At which share of Mg replaced by Ca does the volume per atom of Mg3CdI2N2 (Cmm2) come to 26.745 Å³, within 0.300 Å³? This is determined by calculations with PET-OMat-S in UPET. The search is confined to 0, 33.3, 66.7 and 100 %, since runs are possible at these settings only.

Run 1 at 100 %: 29.356 Å³. Setting 66.7 % was chosen next. The first run, at the end of the available range, had given a value above the target, which leaves only settings on one side. The run with 66.7 % gives 26.704 Å³. This is within tolerance of the target, and the search ends. Exactly 26.745 Å³ would correspond to about 67.2 %, by interpolation between runs.